We are looking for a crystal among 12 crystals that contain iodine whose bulk modulus is 23.2 GPa, give or take 1.0 GPa. Each candidate is calculated separately with PET-MAD-S 1.6 in UPET 0.3.1.

Here are the formation energies of the candidates, all from earlier calculations.

| candidate | formation energy (eV/atom) |
|---|---|
| Cs4Sn3PbI12 (I4/m) | -1.243 |
| KCuAgI3 (Pmm2) | -0.834 |
| NaAg3I4 (P-43m) | -0.688 |
| Cu4I3Cl (Cm) | -0.346 |
| Ag3SI (R3) | -0.230 |
| Cs4SnPb3I12 (Im-3m) | -1.290 |
| Cs4SnPb3I12 (I4/m) | -1.309 |
| Cs2IF (P4/mbm) | -2.320 |
| NaCuICl (P4/mmm) | -1.016 |
| NaCaLaI6 (P312) | -1.865 |
| In4Ag3AuI4N4 (C2) | 0.086 |
| K2Na3I5 (I4/mmm) | -1.680 |

The choice is guided by what earlier results show for crystals that contain iodine: where the formation energy is higher, the bulk modulus is mostly higher as well.

Our first candidate, K2Na3I5, gives a bulk modulus of 15.2 GPa. Since the result is too low, the next candidate should have a higher formation energy. We take Cs4SnPb3I12 (Im-3m) (-1.290 eV/atom) and get 15.3 GPa. To bring the result up, we choose KCuAgI3, whose formation energy of -0.834 eV/atom is higher. Its result is 24.2 GPa. Its value is close enough to 23.2 GPa, which makes it the crystal we wanted. The search took three runs.